Which of 14 arsenic-doped crystals has a substitution energy of 8.5 eV, within 0.2 eV? We calculate substitution energy for one candidate at a time, at the PBE level with VASP 6.6.1.

Previously calculated values of the change in volume per atom for all candidates are collected in the table that follows.

```
candidate  crystal structure                                                               defect  change in volume (%)
Ga2InSb3                P3m1                                           As-doped, cell of 24 atoms                -1.713
LaClO                 P4/nmm                                           As-doped, cell of 24 atoms                 7.250
Sb                      R-3m                                           As-doped, cell of 32 atoms                -0.878
LaCu2Si2              I4/mmm                                           As-doped, cell of 25 atoms                 0.741
Al5GaN6                 P31m                                           As-doped, cell of 36 atoms                 4.771
Si3Ge2                    Cm                                           As-doped, cell of 30 atoms                 0.398
AlIn2P3                 P3m1                                           As-doped, cell of 24 atoms                 0.938
CoSi2               fluorite                                           As-doped, cell of 24 atoms                 1.060
PdRuSi4                 R-3m                                           As-doped, cell of 24 atoms                 1.122
Si5Ge2C                  R3m                                           As-doped, cell of 32 atoms                 0.248
CuBiSeO               P4/nmm                                           As-doped, cell of 32 atoms                 0.407
Si4SnC5                  R3m                                           As-doped, cell of 30 atoms                 4.713
GaP                    I-4m2  As-doped, +2.4% biaxial strain in the (001) plane, cell of 32 atoms                 0.532
Si2GeC                    Cm                                           As-doped, cell of 32 atoms                 0.179
```

For arsenic-doped crystals, earlier results show that a larger change in volume per atom mostly goes with a higher substitution energy. This trend guides the choice of the next candidate. For As-doped GaP, the first candidate, the calculated substitution energy is 0.1 eV. Next is As-doped LaClO, whose change in volume per atom of 7.250 % is larger. Its result is 8.6 eV. This crystal is the one sought, and the search ends after two runs.